In this example we had 9 crystals of space group P6/mmm and wanted to find one with a density of 5.920 g/cm³, within 0.200 g/cm³. We calculated the density with CHGNet 0.3.0 in the chgnet package, one candidate at a time. Before starting, we collected the known mean atomic mass of each candidate in a table.

| candidate | mean atomic mass (u) |
|---|---|
| LuB2 | 66 |
| TaB2 | 68 |
| YB2 | 37 |
| BaPd5 | 112 |
| LuCo3B2 | 62 |
| WO3 | 58 |
| ZrB2 | 38 |
| Zr4Al3 | 64 |
| CdHg2 | 171 |

We used a trend seen in earlier results for crystals of space group P6/mmm: those with a higher mean atomic mass mostly had a higher density. This guided which candidate we picked.

Our first calculation was for CdHg2, which gave 11.284 g/cm³. We were above the target. Following the rule of thumb, we tried TaB2, whose mean atomic mass of 68 u is lower. The result was 12.074 g/cm³. Against the rule of thumb, TaB2 took us further from the target. This showed that the mean atomic mass alone did not decide the result, and the search went on. We were above the target. Following the rule of thumb, we tried YB2, whose mean atomic mass of 37 u is lower. The result was 5.029 g/cm³. From a linear estimate through the last two points, the target lay near a mean atomic mass of 41 u. The nearest candidate left was ZrB2, with 38 u. Its result was 6.051 g/cm³. That was close enough, and we had found the crystal we were after.